The aim is to find, among 10 point defects in crystals that contain tantalum, a crystal with a change in volume per atom of −0.8 %, allowing 0.1 %. Calculations with r2SCAN in the unnamed plane-wave code are done for one candidate after another.

As a starting point, the following table gives the distance to the site's neighbours of each candidate, taken from earlier calculations.

| candidate | crystal structure | defect | mean distance to neighbours (Å) |
|---|---|---|---|
| LaTaO4 | Cmc2_1 | Hf-doped, cell of 24 atoms | 2.5220 |
| TaAlCo2 | Heusler | Ir-doped, cell of 32 atoms | 2.6263 |
| TiTa2O6 | C2/m | 4.17% N | 1.9963 |
| Sr2TaAlO6 | Fm-3m | Se-doped, cell of 40 atoms | 2.3914 |
| Ta2O5 | C2/c | 12.5% Ir | 1.9594 |
| TaMoN2 | P-6 | 11.1% Nb | 2.1683 |
| TaMoC2 | P-6m2 | 11.1% Nb | 2.2746 |
| Ba3SrTa2O9 | P6_3/m | Cl-doped, cell of 30 atoms | 3.0640 |
| BaSrTa2O6 | P4/mmm | Cl-doped, cell of 40 atoms | 2.3365 |
| TiTa3C3 | R3m | Zr-doped, cell of 28 atoms | 2.3005 |

For point defects in crystals that contain tantalum, earlier results indicate that the change in volume per atom is mostly larger where the distance to the site's neighbours is larger. This relation helps in choosing which candidate to try.

Starting with Se-doped Sr2TaAlO6, we obtain a change in volume per atom of 6.8 %. Being above the target, this result leads us to TiTa2O6 with 4.17% N, which has a smaller distance to the site's neighbours of 1.9963 Å. The calculation returns −0.1 %. As the value is too high, the next candidate should have a smaller distance to the site's neighbours. For Ta2O5 with 12.5% Ir, with 1.9594 Å, the calculation gives −0.8 %. This crystal is therefore the one being looked for, and the search stops.